## Finding the biaxial strain in the (010) plane that gives LaCuTeS (P2_1/c) a desired strain normal to the plane

The question here is at which biaxial strain in the (010) plane the strain normal to the plane of LaCuTeS (P2_1/c) reaches -0.994 %, within 0.200 %. Calculations with CHGNet 0.3.0 in the chgnet package are used to answer it. Calculations are available only at the following settings: -1.5, -0.75, +0.75 and +1.5 %.

A first calculation at -0.75 % yields 0.916 %.

With the result too high, we can rely on a simple physical fact: a crystal that is stretched in a plane usually gets thinner across it. The setting that this suggests next is +1.5 %, and it gives -1.846 %.

The last two runs, joined by a straight line, suggest about +0.81 %. We therefore try +0.75 %, the nearest available setting, which gives -0.946 %.

This is within the tolerance, so the search ends here after three runs.